There are 13 candidates, all sheets that contain phosphorus. The goal is a band gap of 1.5 eV, with a tolerance of 0.1 eV. Calculations use PBE+D3(BJ) in GPAW 26.7.0, one crystal at a time.

Known values of the mean nearest-neighbour distance, from earlier calculations, are as follows:

\begin{tabular}{lrr}
\hline
candidate & form & mean nearest-neighbour distance (Å) \\
\hline
InBiPBr & turned 180°, Bi over In & 2.837 \\
SiGeP2 & 2 layers & 2.306 \\
CdHgPCl & 2 layers & 2.546 \\
Zn2PBr & 4 layers & 2.363 \\
MnZnPCl & single layer & 2.357 \\
ZrPbPBr & 2 layers & 2.659 \\
Bi2PICl2 & single layer & 2.743 \\
Si2AsP & 2 layers & 2.304 \\
SbPO4 & 2 layers & 1.634 \\
GeP & single layer & 2.355 \\
Pd3P2S8 & 2 layers & 2.117 \\
Zn2PI & 2 layers & 2.406 \\
Li2Mo6P3Cl3 & single layer & 2.509 \\
\hline
\end{tabular}

The choice is guided by earlier results for sheets that contain phosphorus. There, a larger mean nearest-neighbour distance usually means a smaller band gap.

Bi2PICl2 is calculated first. It gives 1.2 eV. The value lies below the target. A candidate with a smaller mean nearest-neighbour distance is needed. ZrPbPBr, at 2.659 Å, gives 0.0 eV. The rule of thumb fails for ZrPbPBr. The result moved away from the target. The mean nearest-neighbour distance is only a partial guide. The next candidate, Si2AsP, has a smaller mean nearest-neighbour distance (2.304 Å), as the last result was too low. It gives 1.1 eV. The linear estimate calls for a mean nearest-neighbour distance near 2.175 Å. The closest remaining candidate is Pd3P2S8, with 2.117 Å. The result is 1.6 eV. The result matches 1.5 eV. This crystal is the answer.